# AlGaIn2Sb4 (Pmm2): share of Sb replaced by As required for a given lattice parameter b

The share of Sb replaced by As at which the lattice parameter b of AlGaIn2Sb4 (Pmm2) equals 8.815 Å, to within 0.030 Å, is found by calculations in VASP with PBEsol. The calculations are restricted to the settings 0, 25, 62.5, 87.5 and 100 %.

Starting at 0 % gives 8.951 Å.

The first run used a setting at one end of the range, and its value was too high. Only settings on one side remain, so the next run uses 62.5 %. It gives 8.511 Å.

A line through the last two points meets the target at about 19 %. The run at 25 %, the nearest setting, yields 8.814 Å.

The deviation from the target 8.815 Å is within the tolerance. The search ends here.